# Determination of the share of S replaced by Se that gives Cu3AsS4 (P-43m) the required density

The question addressed here is which share of S replaced by Se gives Cu3AsS4 (P-43m) a density of 5.376 g/cm³, with a tolerance of 0.060 g/cm³. The answer is obtained from r2SCAN calculations in the unnamed plane-wave code. Calculations are available only at the following settings: 0, 25, 50, 75 and 100 %.

At 100 %, the starting point, the calculation returns 5.628 g/cm³.

At the extreme setting used first, the computed value is too high. The remaining settings lie on a single side, and 50 % is taken next. It gives 5.120 g/cm³.

Fitting a straight line to the two most recent runs gives an estimate of about 75 %. The nearest setting that can be used is 75 %, where the result is 5.387 g/cm³.

This value agrees with the target of 5.376 g/cm³ within the tolerance, so no further run is required.